# Search among crystals that contain sodium for a target minimum direct gap

This section records a search among 11 crystals that contain sodium for one with a minimum direct gap of 1.23 eV, within 0.10 eV. Each candidate was calculated in turn with WC in FLEUR. Before the calculations, the crystal structures had been relaxed with PBE. Below, each candidate is listed with its known mean atomic mass.

```
candidate          mean atomic mass (u)
KNaZn2F6 (Fm-3m)                   30.7
NaCl (rock salt)                   29.2
Na5ICl4 (P4/mmm)                   38.4
NaSbF4 (R-3m)                      36.8
NaLiIr2O4 (P2/m)                   59.8
NaYF4 (R-3m)                       31.3
Na3Ag2Cl5 (C2/m)                   46.2
Na2S (P6_3/mmc)                    26.0
KNaNbSbO6 (F-43m)                  37.3
NaBiS2 (Fdd2)                      74.0
NaLaSn2O6 (Fm-3m)                  49.5
```

For crystals that contain sodium, earlier results indicate that a higher mean atomic mass mostly goes with a smaller value of minimum direct gap, and I chose the candidates with this in mind. A first run for KNaZn2F6 gives 3.44 eV. Since the result is too high, the next candidate has a higher mean atomic mass. I chose NaLaSn2O6 (49.5 u), which gives 1.20 eV. I therefore take this crystal as the answer to the search, after two runs in total.